The task was to set the biaxial strain in the (010) plane so that Pt3IrSi4 (Pm) had a volume per atom of 14.992 Å³, within 0.030 Å³. Calculations with r2SCAN in VASP answered it. We could run the calculations at -2.4, -1.2, 0, +1.2 and +2.4 % and at no other settings.

The search began at 0 %, which gave 14.831 Å³. The current value was too low. The next step followed from the fact that stretching a crystal usually gives it more volume. We chose +2.4 %. It gave 15.143 Å³. The linear estimate from the last two runs was about +1.2 %. The nearest setting we could use was +1.2 %. There the value was 14.996 Å³. That fell within the tolerance. No further run was needed.